# Searching among single layers for a crystal with a set minimum direct gap

Among 9 single layers, I look for one whose minimum direct gap is 1.4 eV within 0.1 eV. Each candidate gets its own rVV10 calculation in the unnamed plane-wave code.

For each candidate, the mean nearest-neighbour distance from earlier calculations is:

```
candidate   mean nearest-neighbour distance (Å)
ThTe2I2                                    3.04
Bi2Se3                                     2.83
Sb6Te4Se4S                                 2.95
CaCl2O4                                    1.73
InSe                                       2.70
GeSnBi4S8                                  2.78
MoO3                                       1.78
SnPb5O6                                    2.30
GeSnSb4Se8                                 2.86
```

Earlier results for single layers show that those with a larger mean nearest-neighbour distance mostly have a smaller value of minimum direct gap. I use this to choose the next candidate.

I start with Sb6Te4Se4S, which gives 1.0 eV.

Since this falls short, the next candidate should have a smaller mean nearest-neighbour distance. I choose InSe, at 2.70 Å, and get 1.4 eV.

That matches the target of 1.4 eV within the tolerance, and I stop after two runs.